Which of 9 crystals of space group P6/mmm has a maximum zone-centre phonon frequency without LO shift of 949 cm⁻¹, within 20 cm⁻¹? The maximum zone-centre phonon frequency without LO shift is calculated for one candidate at a time with PET-MAD-S 1.6 in UPET. The following table gives the mean nearest-neighbour distance of the candidates. The values come from earlier calculations.

| candidate | mean nearest-neighbour distance (Å) |
|---|---|
| Sc2Hf2Al3 | 2.8184 |
| Ti4Al3 | 2.5595 |
| YMg2 | 3.1337 |
| Ta4Al3 | 2.6358 |
| LuB2 | 2.1112 |
| SrCaPt10 | 2.7527 |
| CaW6O18 | 1.9250 |
| Li2La | 3.1310 |
| KIn9Co2 | 2.7817 |

Among crystals of space group P6/mmm, a larger mean nearest-neighbour distance has in earlier results mostly gone together with a lower maximum zone-centre phonon frequency without LO shift. The search draws on this tendency.

Starting with Li2La, we obtain 302 cm⁻¹. The value lies below the target. A smaller mean nearest-neighbour distance is called for, and CaW6O18, at 1.9250 Å, gives 941 cm⁻¹. This lies within the tolerance. This crystal is the one that was sought.